**Matching a target strain normal to the plane of NiPd2PtSi2 (P-4m2) through adjustment of the biaxial strain in the (100) plane**

The aim is to determine the biaxial strain in the (100) plane at which the strain normal to the plane of NiPd2PtSi2 (P-4m2) reaches -1.8 % to within 0.2 %. The question is addressed through calculations with PBEsol in GPAW. Runs were possible at -1.5, -0.75, +0.75 and +1.5 % only, and the discussion below is confined to these settings.

The first calculation, at -1.5 %, gives 1.7 %.

At -0.75 %, the calculation gives 0.9 %. This setting was selected because the preceding value was too high and because a crystal that is stretched in a plane usually gets thinner across it.

A straight line through the last two results reaches the target at about +1.78 %. The nearest available setting is +1.5 %, which gives -1.9 %.

With this result, the target of -1.8 % is met within the tolerance, and the search concludes after three runs.